### Finding the biaxial strain in the (010) plane that gives Co3Si2Ge (Cmmm) a chosen strain normal to the plane

The aim is to find the biaxial strain in the (010) plane at which Co3Si2Ge (Cmmm) has a strain normal to the plane of -1.1 %, within 0.3 %. The runs use PBEsol in GPAW 26.7.0. The possible settings are -2, -1, +1 and +2 %. Values between them were not calculated.

The search starts at -1 %. This gives 1.3 %. So far the value was too high. The search moved to +1 % because a crystal that is stretched in a plane usually gets thinner across it. This run gave -1.2 %.

This is close enough to the target. The search took two runs in all. Interpolation between the runs gives exactly -1.1 % at about +0.92 %.